A series of PET-OMat-S calculations in UPET 0.3.1 was undertaken to establish the pressure at which the isotopically pure lattice thermal conductivity at 300 K of SiC (zinc blende) lies within 7.00 W/(m K) of 542.97 W/(m K). Only the settings 0, 3, 6 and 9 GPa are open to calculation in the present work.

The initial run was made at 6 GPa and produced 588.92 W/(m K). To determine the direction of change, given that the value is too high, a second run was made at 0 GPa. It produced 495.57 W/(m K). A linear estimate from the last two results places the target at about 3.0 GPa. The run was made at 3 GPa, the closest setting available, and yielded 542.89 W/(m K). This lies within the tolerance of the target, and the search is concluded after three runs.